Which of 15 crystals with the rock-salt structure has a density of 6.11 g/cm³ within 0.10 g/cm³? To answer this, the density was calculated candidate by candidate using r2SCAN in VASP 6.6.1.

The candidates and their known values of mean atomic mass are given in the table below.

| candidate | mean atomic mass (u) |
|---|---|
| HoS | 98.5 |
| BiSe | 144.0 |
| NdS | 88.2 |
| ErSb | 144.5 |
| CuSe | 71.3 |
| ZrS | 61.6 |
| ErS | 99.7 |
| SiGe | 50.4 |
| ZnO | 40.7 |
| LuSe | 127.0 |
| GaS | 50.9 |
| CdS | 72.2 |
| VC | 31.5 |
| NdTe | 135.9 |
| GaSe | 74.3 |

For crystals with the rock-salt structure, earlier results indicate that the density tends to be higher when the mean atomic mass is higher. This was used to select the next candidate.

The search starts with HoS, which gives 7.78 g/cm³. Since the value exceeds the target, GaS was taken next because of its lower mean atomic mass of 50.9 u. The result is 4.77 g/cm³. Connecting the last two results by a straight line gives a mean atomic mass of about 72.1 u for the target. The next candidate, CdS (72.2 u), gives 5.88 g/cm³. A straight line through the last two results puts the target at a mean atomic mass of about 76.6 u. Of the remaining candidates, GaSe (74.3 u) comes nearest and gives 6.04 g/cm³. The result matches the target of 6.11 g/cm³ within the tolerance, so this is the crystal sought.